This part of the data set asks which of 11 crystals of three elements has a band gap of 5.8 eV, within 0.2 eV. The band gap is calculated for one candidate at a time with mTASK in VASP 6.6.1. The calculations use structures that had first been relaxed with r2SCAN.

Each candidate's mean atomic mass was available from the start and is listed below.

<table>
<tr><th>candidate</th><th>mean atomic mass (u)</th></tr>
<tr><td>V2MoO8 (Cmm2)</td><td>29.6</td></tr>
<tr><td>In4AsP3 (P-43m)</td><td>78.4</td></tr>
<tr><td>Li2PbF6 (P321)</td><td>37.2</td></tr>
<tr><td>Ga2SeS2 (Imm2)</td><td>56.5</td></tr>
<tr><td>IrSbS (P2_13)</td><td>115.3</td></tr>
<tr><td>SrMoO4 (I4_1/a)</td><td>41.3</td></tr>
<tr><td>Al11InO17 (P6_3/mmc)</td><td>23.6</td></tr>
<tr><td>Al2CoPd6 (Cm)</td><td>83.5</td></tr>
<tr><td>Ca2AuAs (Heusler)</td><td>88.0</td></tr>
<tr><td>Mg4Se3O (Pm-3m)</td><td>43.8</td></tr>
<tr><td>Ba2AuAs (Heusler)</td><td>136.6</td></tr>
</table>

Among crystals of three elements, earlier results suggest that the band gap mostly falls as the mean atomic mass rises. The search uses this to choose the next candidate.

The search starts with Ca2AuAs, whose band gap turns out to be 1.1 eV.

To bring the result up, the search picks a crystal with a lower mean atomic mass: Al11InO17 (23.6 u). It gives 5.7 eV.

It matches the target of 5.8 eV, so the search ends here.